We seek the share of Si replaced by Sn at which Si3Ge3N8 (C2) has a formation energy of -0.35 eV/atom, within 0.04 eV/atom. The answer comes from PET-MAD-S 1.6 calculations in UPET. The available settings are 0, 33.3, 66.7 and 100 %. No others can be used.

At 66.7 %, the first run yields -0.18 eV/atom. This lies above the target. To learn which way to go, a second run follows at 100 %. It yields 0.07 eV/atom.

The last two runs define a straight line. It meets the target near 44 %. The nearest setting we can use is 33.3 %, which gives -0.37 eV/atom. This is within the tolerance, and the search ends.